The aim is to identify the biaxial strain in the (0001) plane for which Mo2TeS3 (P-6m2) exhibits a mean nearest-neighbour distance of 2.483 Å within 0.001 Å. The calculations employ MACE-MPA-0+D3(BJ) as implemented in MACE. In the present work, only the settings -2, -1, 0, +1 and +2 % were accessible to calculation.

The first run, at 0 %, gives 2.488 Å.

The value obtained so far is too high. Since stretching a crystal usually moves its atoms apart, the next run used -2 %, which gave 2.477 Å.

A straight line through the last two runs reaches the target at approximately -0.9 %. The nearest available setting, -1 %, gives 2.482 Å.

The value thus meets the target of 2.483 Å within the stated tolerance, and the search ends here after three runs.